# A target defect formation energy among point defects in crystals that contain nitrogen

Target: a defect formation energy of 2.743 eV, with a tolerance of 0.200 eV. Candidates: 12 point defects in crystals that contain nitrogen. Each is calculated in turn with PET-MAD-S 1.6 in UPET.

From earlier calculations, the outward shift of the neighbours of each candidate is already known:

| candidate | crystal structure | defect | mean outward shift of neighbours (Å) |
|---|---|---|---|
| ZrHfN2 | P-6m2 | Hf vacancy, cell of 35 atoms | 0.13 |
| WMo7N8 | Pmm2 | N vacancy (site 4 of 4), cell of 31 atoms | −0.05 |
| Al2Ga2PN3 | Cm | N-on-P antisite, cell of 32 atoms | −0.25 |
| Sc6InN7 | C2/m | N vacancy (site 4 of 4), cell of 41 atoms | 0.10 |
| Ta3CN2 | P-6m2 | N vacancy, cell of 23 atoms | 0.02 |
| YScInN3 | P3m1 | Sc-on-Y antisite, cell of 24 atoms | −0.06 |
| Si3Ge3N8 | Imm2 | N vacancy (site 2 of 4), cell of 27 atoms | 0.05 |
| Al2Ga9InN12 | Cm | Al-on-Ga antisite (site 4 of 6), cell of 24 atoms | −0.05 |
| Hf4BN3 | Pm-3m | Hf vacancy (next to 6 N), cell of 31 atoms | 0.12 |
| HfTi3N4 | R-3m | Ti vacancy (site 2 of 2), cell of 31 atoms | 0.08 |
| TiWN2 | Cm | W-on-Ti antisite (site 2 of 2), cell of 24 atoms | −0.01 |
| Zr2TaNbN4 | P-6m2 | Ta-on-Nb antisite, cell of 32 atoms | −0.02 |

For point defects in crystals that contain nitrogen, earlier results show that the defect formation energy is mostly higher where the outward shift of the neighbours is larger. We let this guide the search.

The calculation for the Sc-on-Y antisite in YScInN3, our first candidate, gives a defect formation energy of −0.277 eV.

That's too low, so next is a crystal with a larger outward shift of the neighbours: the Ti vacancy in HfTi3N4, at 0.08 Å. It gives 2.992 eV.

Drawing a straight line through the two latest results gives an outward shift of the neighbours of about 0.07 Å. We take the N vacancy in Si3Ge3N8, at 0.05 Å the closest of those left, and get 2.692 eV.

The result is close enough to 2.743 eV, so we have found the crystal we were after.